We look among 12 crystals that contain niobium for one with a volume per atom of 15.5 Å³, within 0.2 Å³. The volume per atom is calculated for one candidate at a time, with SevenNet-0 in SevenNet.

The mean atomic mass is known for every candidate. It is listed below.

| candidate | mean atomic mass (u) |
|---|---|
| LiNbO3 (C2/c) | 29.57 |
| BaNaNb2O6 (P4/mmm) | 44.21 |
| Sc2TaNbO8 (Immm) | 40.98 |
| NbP (I4_1md) | 61.94 |
| TaNb3Se8 (P2/m) | 90.95 |
| NbMo3 (P-1) | 95.19 |
| Nb2Cu3Ag (P3m1) | 80.72 |
| TaNb5C6 (P-62m) | 59.80 |
| TiNbO4 (R-3m) | 34.13 |
| TiTaNbC3 (P3m1) | 59.63 |
| BaSrNb2O6 (Fm-3m) | 50.68 |
| Nb4N3 (I4/mmm) | 59.09 |

The choice follows a trend from earlier results for crystals that contain niobium: where the mean atomic mass is higher, the volume per atom is mostly larger.

The first candidate is Nb4N3. Its volume per atom comes out at 12.2 Å³.

Below the target, the search moves to a higher mean atomic mass and takes Nb2Cu3Ag (80.72 u). This gives 15.5 Å³.

This crystal is the one sought, and the search stops.